# Search over biaxial strain in the (0001) plane for a target in-plane stress of SiGe3O8 (R-3)

At which biaxial strain in the (0001) plane does the in-plane stress of SiGe3O8 (R-3) reach −6.14 GPa, within 1.00 GPa? Calculations with rigid-ion Morse in LAMMPS 22 Jul 2025 answer this. Runs are possible only at -2.4, -1.2, +1.2 and +2.4 %.

The search begins at +2.4 %, which gives 11.12 GPa. So far the value is too high. It is known that more stretching needs more tensile stress. This points to +1.2 % as the next setting. The result is 5.89 GPa.

By a straight line through the last two results, the target lies at about −1.6 %. The nearest setting available is −1.2 %. There the result is −6.42 GPa. This matches the target of −6.14 GPa within the tolerance. The search stops here.